The target is a formation energy of -1.958 eV/atom, within 0.100 eV/atom, and the candidates are 9 crystals of three elements. Calculations with PBEsol in VASP 6.6.1 are run for one candidate after another.

For each candidate, the mean nearest-neighbour distance is already known from previous calculations and is listed below.

<table>
<tr><th>candidate</th><th>mean nearest-neighbour distance (Å)</th></tr>
<tr><td>HfTiN2 (Cm)</td><td>2.1445</td></tr>
<tr><td>VGe2Sn (P-4m2)</td><td>2.4852</td></tr>
<tr><td>PdPt3Ge4 (Pm)</td><td>2.4865</td></tr>
<tr><td>RbTa2O5 (Cmmm)</td><td>2.1032</td></tr>
<tr><td>Y3ScO6 (R-3)</td><td>2.1426</td></tr>
<tr><td>LuFe2Pb2 (I4/mmm)</td><td>2.7296</td></tr>
<tr><td>In3Ag5S4 (Cm)</td><td>2.4425</td></tr>
<tr><td>K3ZnCl5 (I4/mcm)</td><td>2.6618</td></tr>
<tr><td>In2Au3Bi (C2/m)</td><td>2.8962</td></tr>
</table>

The choice of candidates is guided by earlier results for crystals of three elements: there, a larger mean nearest-neighbour distance mostly comes with a higher formation energy.

1. For the first candidate, VGe2Sn, the calculation gives 0.560 eV/atom.
2. Since the value is too high, a candidate with a smaller mean nearest-neighbour distance is chosen next. This is RbTa2O5, whose mean nearest-neighbour distance is 2.1032 Å, and its result is -2.689 eV/atom.
3. The last two results, joined by a straight line, meet the target at a mean nearest-neighbour distance of about 2.1891 Å. Of the remaining crystals, HfTiN2 (2.1445 Å) is closest. It gives -1.944 eV/atom.

With this result inside the tolerance, the crystal is identified, and the workflow stops after three runs.